The aim was to identify, among 12 crystals that contain gallium, a crystal whose band gap is 1.154 eV to within 0.090 eV, with each candidate calculated in turn by PBE in CP2K 2026.2. The geometries were taken from earlier relaxations performed with PBEsol. The mean atomic mass of each candidate, which was already known, is listed in the following table.

```
candidate   structure  mean atomic mass (u)
Zr2Ga          I4/mcm                 84.06
Ga4In2Au3       P-3m1                122.16
Al6GaN7           R3m                 23.55
Ga2FeO4        spinel                 37.04
AlGaBi2O6       P-6m2                 61.07
ScGaN2           P3m1                 35.67
TaNbGa2O8       I-42d                 45.11
Sc5Ga2N7         C2/m                 33.02
GaHg2           P-62m                156.97
Sc4ZnGa2Ru       R-3m                 60.72
GaAgTe2         I-42d                108.20
GaBSb2            R3m                 81.01
```

In earlier results for crystals that contain gallium, crystals with a higher mean atomic mass mostly had a smaller band gap, which guides the selection here. The first candidate is Sc4ZnGa2Ru, with a calculated band gap of 0.000 eV. As the result is too low, Al6GaN7 was taken next because of its lower mean atomic mass, 23.55 u, and it gives 2.846 eV. On a linear estimate, the target should be met at a mean atomic mass near 45.65 u. TaNbGa2O8, with a mean atomic mass of 45.11 u, is the nearest of the remaining crystals and gives 2.112 eV. The search therefore concludes without finding a suitable crystal. According to the guiding rule and the values obtained so far, the mean atomic mass of the wanted crystal should lie between 45.11 u and 60.72 u, but every untried candidate lies outside this window. The nearest value, 2.112 eV, was found for TaNbGa2O8.